Which of 11 crystals of three elements has a Young's modulus of 53.76 GPa, within 1.00 GPa? To answer this, the Young's modulus is computed for each candidate in turn, with Stillinger-Weber in LAMMPS 22 Jul 2025.

The volume per atom of each candidate, known from earlier calculations, is listed in the following table.

```
candidate,structure,volume per atom (Å³)
Zn7HgSe8,Pm,23.4
Zn4Te3Se,Pmm2,26.9
Zn5Hg3S8,P3m1,21.7
Zn5TeS4,I-4m2,21.7
Cd5Te2S3,I-4m2,28.2
Hg4Te3Se,P3m1,32.2
ZnCd3Se4,P2_1,26.4
HgZnTe2,P-4m2,30.9
ZnCdSe2,P-4m2,25.1
Zn3Cd5S8,Cm,22.8
Zn2CdTe3,P6_3mc,30.1
```

Earlier results for crystals of three elements show that a larger volume per atom mostly goes with a lower Young's modulus. This tendency guided the choice of candidates. The first calculation, for Zn7HgSe8, yields a Young's modulus of 71.99 GPa. To lower the result, a candidate with a larger volume per atom is selected: Cd5Te2S3 (28.2 Å³), giving 71.16 GPa. The value exceeds the target. The next candidate therefore has a larger volume per atom: Hg4Te3Se, at 32.2 Å³, which gives 41.03 GPa. To raise the result, a candidate with a smaller volume per atom is selected: Zn2CdTe3 (30.1 Å³), giving 54.31 GPa. Its value lies within the tolerance, and it is thus the crystal sought.